Runs with PBE+U in SIESTA determine at which biaxial strain in the (001) plane the minimum direct gap of V2ZnCdO7 (C2) comes to 2.79 eV, within 0.01 eV. Before the calculations, each structure was relaxed with LDA. The available settings are limited to 0, +0.75, +1.5 and +2.25 %.

The run at 0 % comes first and gives 2.71 eV. With the value of the first run too low at the extreme setting, the search can proceed in one direction only. It continues with +0.75 %, giving 2.74 eV. By linear estimate from the last two runs, the target lies at about +2.00 %. The run at +2.25 %, the nearest setting available, gives 2.82 eV. The last two runs, joined by a straight line, point to about +1.69 %. The nearest setting, +1.5 %, gives 2.78 eV. This lies within the tolerance, and the search is complete.